At which pressure does the density of Zr4As4C (I4/mmm) reach 4.957 g/cm³, within 0.006 g/cm³? This question is answered by calculations with PBEsol in Quantum ESPRESSO. Only the settings 0, 0.5, 1 and 2 GPa can be used in the calculations.

At 0 GPa, the calculation yields 4.845 g/cm³. The value obtained so far is too low. Since pressure raises the density, the next run uses 0.5 GPa, which gives 4.875 g/cm³. A straight line through the last two runs reaches the target at about 1.87 GPa. The nearest available setting is 2 GPa, which gives 4.959 g/cm³. The result falls within the tolerance, and the search stops after three runs.